Using CP2K 2026.2 with PBE+D3, we change the biaxial strain in the (0001) plane for Al2SbAs (R3m) until its band gap lies within 0.006 eV of 0.507 eV. The available settings are -1.5, -0.75, 0, +0.75 and +1.5 %, and no others.

The run at -0.75 % comes first and returns 0.496 eV. That is too low, and one run does not show which way to go, so a second run follows at 0 %: 0.459 eV.

Wrong direction. The run at -1.5 %, on the opposite side, gives 0.528 eV. Neither -1.5 % nor -0.75 %, two neighbouring settings, gives a result within the tolerance, although 0.507 eV lies between their results. -0.75 % comes closest with 0.496 eV. The interpolated setting is about -1.01 %.